The task is to pick out, among 11 crystals of space group P422, one with a mean nearest-neighbour distance of 2.662 Å, within 0.040 Å. Each candidate is calculated in turn with PET-OMat-S in UPET 0.3.1. Each candidate comes with a known mean atomic mass, collected in the table below.

```
candidate  mean atomic mass (u)
TaNbTe8                  129.47
TaVSe8                    86.37
WSnTe8                   132.33
Ta8NiPt3                 174.29
HfTi2GeO8                 39.57
ZrHfSi2O8                 37.82
TaWSe8                    99.66
TaNbSe8                   90.56
TaNbS8                    53.03
TaVTe8                   125.27
TiWTe8                   125.25
```

Earlier results for crystals of space group P422 offer a useful guide: among them, a higher mean atomic mass mostly goes with a larger mean nearest-neighbour distance. That pattern shapes the choice of which candidate to try.

The first candidate is HfTi2GeO8, and its mean nearest-neighbour distance comes out at 1.932 Å. Being too low, the result points towards a higher mean atomic mass, so TiWTe8 is tried next. Its mean atomic mass is 125.25 u, and it yields 2.851 Å. Joining the last two results with a straight line points to a mean atomic mass of about 107.63 u. Among those still untried, TaWSe8 (99.66 u) is nearest, and its result is 2.648 Å. This result is close enough to the target of 2.662 Å, which makes this crystal the one sought.